# How we set the density of YGaFe3Bi (P-6m2) by changing the strain along [1-100] under uniaxial stress

We wanted to find the strain along [1-100] under uniaxial stress at which YGaFe3Bi (P-6m2) had a density of 8.248 g/cm³, give or take 0.010 g/cm³. For that we ran SevenNet-0 in SevenNet. Only the settings -1.5, 0, +1.5 and +3 % are admissible for the calculations.

To begin with we ran at 0 %, and the result was 8.328 g/cm³.

Since stretching a crystal usually lowers its density, and our value was too high, we went to +3 % next. It came out at 8.223 g/cm³.

Since 0 % and +3 % bracketed the target, we ran at +1.5 %, in between, and got 8.275 g/cm³.

The target, 8.248 g/cm³, fell between the results for +1.5 % and +3 %, two settings right next to each other. Neither result was close enough, so the search stopped there. The best we had was +3 %, at 8.223 g/cm³. Interpolating linearly, we estimated that the target lay at about +2.3 %.